### Finding the biaxial strain in the (0001) plane that gives Ti8C5 (R-3m) the wanted volume per atom

This part concerns Ti8C5 (R-3m). Using GFN1-xTB calculations in tblite 0.8.0, I search for the biaxial strain in the (0001) plane at which its volume per atom is 12.052 Å³, give or take 0.030 Å³. My runs are restricted to -1.5, 0, +1.5 and +3 %.

I started at 0 %, which gives 11.840 Å³. The value so far was too low. Since stretching a crystal usually gives it more volume, I moved to +3 %, on the side this points to, and obtained 12.236 Å³. From a straight line through the two most recent points, the target should be near +1.6 %. Running at +1.5 %, the closest available setting, gives 12.035 Å³. This meets the target within the tolerance, so I concluded the search after three runs.